Target elastic constant C11 of AlP (zinc blende): scan over pressure

The question was at which pressure the elastic constant C11 of AlP (zinc blende) would come to 129.20 GPa, with a tolerance of 1.00 GPa. Calculations with PET-OMAD-S in UPET were used to answer it. Runs were limited to 0, 1.5, 3 and 6 GPa, and the answer was sought among these settings only.

The first run, at 3 GPa, gave 132.42 GPa. This came out too high, but one run alone did not show the direction, so a second run followed at 6 GPa, giving 143.28 GPa. A linear estimate from the last two runs put the target at about 2.1 GPa, so we ran at 1.5 GPa, the closest setting available. It gave 126.78 GPa. The target of 129.20 GPa lay between the results for 1.5 GPa and 3 GPa, but neither came within the tolerance. The closest was 1.5 GPa, with 126.78 GPa. A straight line between the two results reached the target at about 2.1 GPa.